The question here is which of 11 crystals of space group P3m1 that contain iodine has a volume per atom of 25.259 Å³, within 0.500 Å³. The volume per atom is calculated one candidate at a time with PBEsol in VASP.

The table below lists the known mean atomic mass for each of the candidates.

\begin{tabular}{lr}
\hline
candidate & mean atomic mass (u) \\
\hline
Pb2SbI & 165.76 \\
MgZnAsI & 72.88 \\
Ca2PI & 59.51 \\
LuCuPI & 99.10 \\
Co2IN & 64.69 \\
Hg2SbI & 162.46 \\
Cd2PI & 95.67 \\
AgAuI2 & 139.66 \\
RbAu3IN & 136.21 \\
NaAg2IBr2 & 87.57 \\
AgHgI2 & 140.56 \\
\hline
\end{tabular}

For crystals of space group P3m1 that contain iodine, previous calculations suggest that a higher mean atomic mass usually goes together with a larger volume per atom. The search made use of this trend.

RbAu3IN is calculated first, with a result of 28.330 Å³. The value is too high. The next choice is therefore Cd2PI, which has a lower mean atomic mass of 95.67 u, and its result is 30.966 Å³. The result for Cd2PI moved away from the target, against the rule of thumb, so the mean atomic mass is not all that counts. The search goes on from here. Since the result is above the target, a crystal with a lower mean atomic mass is chosen next. This is Co2IN, whose mean atomic mass is 64.69 u, and it gives 14.304 Å³. A straight line through the two latest results points to a mean atomic mass near 85.06 u. The remaining candidate closest to this is NaAg2IBr2 (87.57 u). The calculation yields 25.517 Å³. This matches the target of 25.259 Å³ within the tolerance, so the search among the crystals ends here.